## Screening crystals of space group C2/m that contain germanium for a target volume per atom

We look for a crystal with a volume per atom of 22.71 Å³, within 0.60 Å³, among 12 crystals of space group C2/m that contain germanium. Each candidate is calculated separately with LAK, using VASP.

The mean atomic mass of each candidate is known beforehand and appears in the table below.

```
candidate	mean atomic mass (u)
W2SiGeO8	50
Ti2SiGeO8	27
Zr2SiGeO8	34
Sc2Ge2O7	32
SiGeSn2O8	39
Hf2SiGeO8	49
ZnGe2O3	43
SiGeSn2	85
Si3GeO8	24
Ti2SiGe	49
SiGe3O8	31
SiGe2	58
```

Previous work on crystals of space group C2/m that contain germanium indicates that a higher mean atomic mass usually accompanies a larger volume per atom. This relation helps decide which candidate to try next.

The first calculation, for Hf2SiGeO8, yields a volume per atom of 10.65 Å³. The value is below the target. The next candidate therefore has a higher mean atomic mass: SiGeSn2, at 85 u, gives 29.42 Å³. To bring the value down toward the target, we move to a lower mean atomic mass with SiGe2, whose mean atomic mass is 58 u. Its result is 22.80 Å³. The result falls within the tolerance, so this crystal is the one sought, found after three runs.